Finding the number of layers that gives CdCl2 (R-3m) a chosen effective electron mass

Question: at which number of layers does the effective electron mass of CdCl2 (R-3m) reach 0.39 mₑ, within 0.01 mₑ? Calculations with LDA in FLEUR answer it. All calculations use structures relaxed earlier with r2SCAN+D3(BJ). The accessible settings are limited to 1, 2, 3 and 5 layers.

First run: 5 layers, giving 0.35 mₑ. The value from the first run, taken at an end of the range, is too low. This leaves the settings on one side only, and 3 layers comes next, giving 0.36 mₑ. Right direction, too short a step. Going further, to 2 layers, gives 0.39 mₑ. This matches the target of 0.39 mₑ within the tolerance, so the search ends after three runs.